# In search of the right biaxial strain in the (010) plane: the in-plane stress of Al2CoNi (P2/m)

At which biaxial strain in the (010) plane does the in-plane stress of Al2CoNi (P2/m) come to 3.01 GPa, within 0.40 GPa? I tried to answer this with PBEsol calculations in GPAW. I could only run the calculations at -1.5, -0.75, +0.75 and +1.5 %, so the answer has to come from those settings.

At -1.5 %, the result is -4.62 GPa.

So far the value was too low. It is well established that more stretching needs more tensile stress, so the next setting to try was +0.75 %, and it gave 2.13 GPa.

The direction was right, the distance too short. At +1.5 %, further on, I get 4.15 GPa.

Here the search comes up empty. The results for +0.75 % and +1.5 %, two neighbouring settings, lie on either side of the target of 3.01 GPa, but both fall outside the tolerance. +0.75 % is the closer, giving 2.13 GPa, and a straight line between the two reaches the target near +1.08 %.